Using WC in GPAW, we work through 11 films with (11-20) faces, one at a time, in search of an ionisation energy of 5.03 eV within 0.06 eV. The crystal structures come from an earlier relaxation with PBEsol. The table below collects the band gap of every candidate from earlier calculations.

| candidate | crystal structure | film | band gap (eV) |
|---|---|---|---|
| GaBSb2(11-20) | R3m | 4.0 Å | 1.0 |
| SnPbTe2(11-20) | R-3m | 4.5 Å | 0.9 |
| HgCdTe2(11-20) | R3m | 9.2 Å | 1.0 |
| LiCuBrCl(11-20) | P3m1 | 7.8 Å | 2.2 |
| MgZnSe2(11-20) | R3m | 8.2 Å | 2.3 |
| GaInBiSb(11-20) | R3m | 9.1 Å | 0.4 |
| In3SbPN(11-20) | P3m1 | 4.0 Å | 1.5 |
| Ge3TeSeS(11-20) | P3m1 | 5.9 Å | 0.6 |
| MgZnTe2(11-20) | P3m1 | 8.8 Å | 2.3 |
| Y6Sc3Al3Se4O14(11-20) | – | 8 Å, Se at the surface | 2.5 |
| BaPbH6(11-20) | R-3m | 7.2 Å | 0.5 |

Earlier results for films with (11-20) faces show that those with a larger band gap mostly have a higher ionisation energy. This guides the choice of candidates. The search starts at MgZnTe2(11-20), whose ionisation energy is 5.64 eV. We continue with In3SbPN(11-20), whose band gap is smaller at 1.5 eV, because the last result is too high. This yields 5.01 eV. The result matches the target within the tolerance, which identifies this crystal as the one sought.